Goal: a mean nearest-neighbour distance of 2.4405 Å for AlInAsP (P3m1), within 0.0010 Å, by choosing the biaxial strain in the (0001) plane. Method: PBEsol, run in Quantum ESPRESSO 7.5. Only the settings -0.75, 0, +0.75 and +1.5 % are open to us.

At -0.75 %, the first run yields 2.4275 Å. So far the value is too low. We know that stretching a crystal usually moves its atoms apart. The search therefore moves to 0 %. The result is 2.4341 Å. Draw a straight line through the last two results. It meets the target near +0.73 %. We run the nearest setting, +0.75 %, and get 2.4408 Å. The target was 2.4405 Å. This result lies within the tolerance, so we stop after three runs.

Here is the full list of runs, in the order in which they were made.

| strain (%) | mean nearest-neighbour distance (Å) |
|---|---|
| -0.75 | 2.4275 |
| 0 | 2.4341 |
| 0.75 | 2.4408 |